For LaPb3 (Cu3Au type), the aim is a density of 7.691 g/cm³, within 0.200 g/cm³, and the quantity to be varied is the share of Pb replaced by Sn. The calculations were carried out at the PBEsol level in VASP. Calculations are, however, available only at 0, 33.3, 66.7 and 100 %, so the answer must be drawn from these settings alone.

A first calculation at 0 % produces 10.859 g/cm³. 66.7 % is taken next, because the first run, made at the outermost setting, returned a value that was too high and so left only one direction open. The value at 66.7 % is 8.846 g/cm³. The direction was correct and the distance insufficient. A run at 100 %, further along, gives 7.761 g/cm³. As this is within the tolerance of the target, the search is complete, having required three runs in all.